Among 13 crystals of space group R-3m, a crystal with a maximum zone-centre phonon frequency without LO shift of 1057.2 cm⁻¹ ± 30.0 cm⁻¹ is sought. Candidates are calculated one after another using UPET 0.3.1 at the PET-OMat-S level.

The mean atomic mass of each candidate is already known and is listed below.

| candidate | mean atomic mass (u) |
|---|---|
| Zr3Sn3N8 | 53.0 |
| TaNb3C4 | 63.5 |
| Mn2TeS | 67.4 |
| CaP2C | 28.5 |
| Co4PdPt | 89.5 |
| Ni4Rh | 67.5 |
| RbBiSe2 | 113.1 |
| Ti3NbN4 | 36.6 |
| Si3C2 | 21.7 |
| ZnPdO2 | 50.9 |
| NiRuGe4 | 75.0 |
| MnCo2Ni2 | 58.0 |
| SrLi2Ga | 42.8 |

For crystals of space group R-3m, earlier results indicate that the maximum zone-centre phonon frequency without LO shift is mostly lower where the mean atomic mass is higher. The candidates are chosen on this basis.

Starting with Zr3Sn3N8, a value of 749.2 cm⁻¹ was obtained.

As the last result is too low, Ti3NbN4, with a lower mean atomic mass (36.6 u), was calculated next and gave 564.0 cm⁻¹.

The result for Ti3NbN4 moved away from the target, contrary to the rule of thumb, so the mean atomic mass is evidently not the only factor. The search continues. To bring the value up, the next pick had a lower mean atomic mass. It was Si3C2, whose mean atomic mass was 21.7 u, and the result was 1047.1 cm⁻¹.

The value falls within the tolerance, so the search was stopped at this crystal.